Sought is the share of As replaced by P that brings the lattice parameter b of AlGa3SbAs3 (Cm) to 4.11 Å, to within 0.01 Å, as calculated with PBE in VASP. Results can be obtained for 0, 33.3, 66.7, 83.3 and 100 %, and for no other settings.

The first run, at 100 %, gives 4.02 Å. Result of the first run: too low, at an extreme setting. That leaves the settings on one side only. Next: 66.7 %, which gives 4.06 Å.

By a linear estimate from the last two runs, the target lies near 25 %. The closest setting available, 33.3 %, gives 4.10 Å. The search therefore ends here, after three runs, with a result close enough to 4.11 Å.

All runs described above are listed below in the order in which they were made.

| share replaced (%) | b (Å) |
|---|---|
| 100 | 4.02 |
| 66.7 | 4.06 |
| 33.3 | 4.10 |